## Biaxial strain in the (010) plane required for a given maximum atomic spin moment of MnZnS2 (Cm)

This entry determines the biaxial strain in the (010) plane at which the maximum atomic spin moment of MnZnS2 (Cm) reaches 3.823 μB, within 0.005 μB, using LDA calculations in GPAW 26.7.0. Structural relaxation preceded these calculations and was done with PBEsol. Calculations are available only at the following settings: -2, -1, 0, +1 and +2 %.

Starting at 0 % yields 3.801 μB. The result falls short of the target. To find the direction, a second run follows at -1 % and yields 3.778 μB.

The last two runs, joined by a straight line, point to roughly +1.0 %. +1 % is the closest setting available and yields 3.823 μB. Here the result is close enough to 3.823 μB to fall within the tolerance, which ends the search.

Listed in order of execution, the runs are as follows.

| strain (%) | max. spin moment of an atom (μB) |
|---|---|
| 0 | 3.801 |
| -1 | 3.778 |
| 1 | 3.823 |